At which pressure does the mean nearest-neighbour distance of Ge6Te3Se2S (C2/m) reach 2.7656 Å, within 0.0080 Å? This is answered by calculations with vdW-DF-cx in SIESTA. The possible settings for a run are limited to 0, 1.5, 3 and 6 GPa, so the answer has to be found among these values.

The first run, at 1.5 GPa, gives 2.8110 Å. So far the result is too high. It is known that pressure usually brings the atoms closer together. The search therefore continues with 3 GPa, and the calculation returns 2.7903 Å. A linear estimate from the last two points puts the target near 4.8 GPa, so the run is made at 6 GPa, the closest setting available, and gives 2.7489 Å. The target of 2.7656 Å lies between the results for 3 GPa and 6 GPa, which are neighbouring settings, but neither result is within the tolerance. The closest is 6 GPa, with 2.7489 Å. A straight line between the two results reaches the target at about 4.8 GPa.